Search over biaxial strain in the (010) plane for a set band gap in Al3Ga2InN6 (Cm)

At what biaxial strain in the (010) plane does the band gap of Al3Ga2InN6 (Cm) reach 2.149 eV, within 0.040 eV? Calculations with PBE+D3 in CP2K answer this. PBE was used for the preceding structure relaxation. The choice of setting is limited to -2.4, -1.2, 0, +1.2 and +2.4 %.

Starting at 0 % gives a value of 2.024 eV. The value lies below the target. A second point is needed. At +2.4 %, the result is 1.606 eV. A straight line through the last two runs reaches the target at about -0.7 %. The nearest available setting is -1.2 %. It gives 2.219 eV. Between -1.2 % and 0 % there is no further setting. The target of 2.149 eV lies between their two results. Each misses it by more than the tolerance. The closer is -1.2 %, giving 2.219 eV. A linear estimate places the target near -0.8 %.